The question is which of 9 crystals of space group P6_3/mmc that contain antimony reaches an elastic constant C33 of 29.63 GPa, within 2.00 GPa. I compute the candidates one by one with PBEsol in VASP.

The table gives the formation energy of each candidate, taken from earlier calculations.

```
candidate  formation energy (eV/atom)
KHgSb                         −0.3669
Li3Sb                         −0.6386
BaAgSb                        −0.7952
BaLiSb                        −0.9682
K3Sb                          −0.4064
Li2CuSb                       −0.4145
NaHgSb                        −0.2280
CsHgSb                        −0.3991
Rb3Sb                         −0.3694
```

In earlier results for crystals of space group P6_3/mmc that contain antimony, the elastic constant C33 mostly falls as the formation energy rises, so a higher formation energy points to a lower elastic constant C33. I picked candidates on that basis.

The first candidate is Li2CuSb, with an elastic constant C33 of 72.84 GPa. That is too high, so I take a crystal with a higher formation energy next: NaHgSb, with −0.2280 eV/atom. It gives 19.30 GPa. The result is too low. I move to a lower formation energy and try KHgSb (−0.3669 eV/atom), which gives 20.26 GPa. That is too low, so I take a crystal with a lower formation energy next: K3Sb, with −0.4064 eV/atom. It gives 29.04 GPa. K3Sb gives 29.04 GPa and so meets the target of 29.63 GPa, after four runs in all.